For Fe2Co2NiPt (P4mm), we seek the biaxial strain in the (001) plane at which the density comes to 11.780 g/cm³ within 0.010 g/cm³, using EAM calculations in LAMMPS. Calculations are available only at -2.4, -1.2, 0, +1.2 and +2.4 %, so the answer must be chosen from these settings.

Starting at 0 % gives 11.646 g/cm³. It is known that stretching a crystal usually lowers its density. The present value is too low, so the search moves to -1.2 % and obtains 11.717 g/cm³. From a linear estimate based on the last two runs, the target should lie near -2.3 %. The run at -2.4 %, the nearest available setting, gives 11.778 g/cm³. The target of 11.780 g/cm³ is thereby reached within the tolerance, after three runs in total.